Which share of Sr replaced by Pb gives SrTe (rock salt) the wanted mean nearest-neighbour distance

The question is at which share of Sr replaced by Pb the mean nearest-neighbour distance of SrTe (rock salt) reaches 3.3071 Å, within 0.0040 Å. I answered it with PBEsol calculations in VASP. We can only run the calculations at 0, 25, 50, 75 and 100 %.

The first setting is 75 %. The result is 3.2460 Å. Too low. One point does not tell which way to move, so the next run is at 100 % and gives 3.2210 Å.

A straight line through the last two runs reaches the target at about 14 %. The nearest available setting is 25 %, which gives 3.2904 Å. From a straight line through the last two points, the target falls at about 7 %. At 0 %, the nearest setting, the result is 3.3072 Å. That is close enough to 3.3071 Å, so no further runs are needed.